Screening crystals of space group P6_3/mmc for a chosen density

The target is a density of 5.87 g/cm³, within 0.40 g/cm³. The candidates are 9 crystals of space group P6_3/mmc. Each is calculated in turn with r2SCAN in VASP 6.6.1. Below, each candidate appears with its known mean atomic mass.

```
candidate  mean atomic mass (u)
NaO                          19
PtB                         103
LuYO3                        62
MgScGe                       47
Pd2Ge                        95
ScOs2                       142
Cs3AuTe                     145
LiSiPb                       81
Ni2Sn                        79
```

Earlier results for crystals of space group P6_3/mmc show a pattern. Those with a higher mean atomic mass mostly have a higher density. This guides the choice.

NaO is calculated first. Its density is 2.05 g/cm³. Too low. The next candidate needs a higher mean atomic mass. We take MgScGe, at 47 u. The result is 4.15 g/cm³. A straight line through the last two results puts the target at a mean atomic mass of about 70 u. Among those left, LuYO3 comes nearest, at 62 u. It gives 6.96 g/cm³. Final step: no candidate qualifies. The results so far call for a mean atomic mass between 47 u and 62 u. The search rule points to the same range. None of the candidates not yet tried lies there. Of all three runs, the closest result was 6.96 g/cm³, for LuYO3.